To find where the mean nearest-neighbour distance of Al2GaSb3 (P3m1) comes to 2.6018 Å, within 0.0030 Å, we vary the pressure and calculate each setting with PBEsol in VASP. We can compute the crystal only at 0, 1, 2, 3 and 4 GPa.

At 3 GPa, the calculation returns 2.6149 Å. So far the result is too high, and physics points the way: pressure usually brings the atoms closer together. The search therefore tries 4 GPa and obtains 2.6022 Å. This one is within the tolerance, and the search finishes.